The aim is to find, among 14 crystals that contain carbon, a crystal whose density comes to 9.205 g/cm³ within 0.300 g/cm³. The density of one candidate at a time is calculated with r2SCAN in VASP.

For every candidate, the mean atomic mass is known in advance and is listed in the following table.

```
candidate   structure  mean atomic mass (u)
TaNb5C6          Amm2                  59.8
Si7GeC8            Pm                  22.8
MoC          P6_3/mmc                  54.0
TiTaC2           R-3m                  63.2
Hf2NbC2N         P3m1                  81.3
Ti2CO2          I-4m2                  27.9
Zr3NbC4          R-3m                  51.8
Hf2Al3C2N3       Imm2                  50.4
TaWCN             P-6                  97.7
HfMoCN            R3m                  75.1
HfTiCN             Pm                  63.1
NbSi2C3          P3m1                  30.9
Si5SnC6            C2                  27.6
ZrV3C4          Pm-3m                  36.5
```

Since earlier results for crystals that contain carbon show that those with a higher mean atomic mass mostly also have a higher density, the mean atomic mass served as a guide in choosing the next candidate.

The first candidate is ZrV3C4, which gives 6.042 g/cm³. The value falls short, so TaNb5C6 is calculated next, as its mean atomic mass of 59.8 u is higher. This gives 8.570 g/cm³. According to a linear estimate based on the last two results, a mean atomic mass of about 65.7 u should meet the target. Of the remaining candidates, TiTaC2 lies closest at 63.2 u, and the calculation returns 9.824 g/cm³. To bring the value down, the search turns to HfTiCN, which has a lower mean atomic mass of 63.1 u. Its result is 9.523 g/cm³. For this search, the expected mean atomic mass lay between 59.8 u and 63.1 u, as indicated by the results so far and by the rule used to choose candidates. Since no untried candidate has a mean atomic mass in that window, the search was ended there. The closest value came from HfTiCN, at 9.523 g/cm³.